The Fermi velocity of Si (Pm-3m) should reach 13.131 ×10⁵ m/s, within 0.009 ×10⁵ m/s. The pressure needed for this is found from LDA calculations in SIESTA. Calculations are available only at the following settings: 0, 2.5, 5 and 10 GPa.

A first run is made at 2.5 GPa. It gives 13.188 ×10⁵ m/s.

The result lies above the target, and one run cannot show which way to move. The run at 10 GPa gives 13.307 ×10⁵ m/s.

A linear estimate from the last two runs points to about −1.1 GPa. The closest setting available is 0 GPa, which gives 13.136 ×10⁵ m/s.

With this value inside the tolerance, the search is complete after three runs.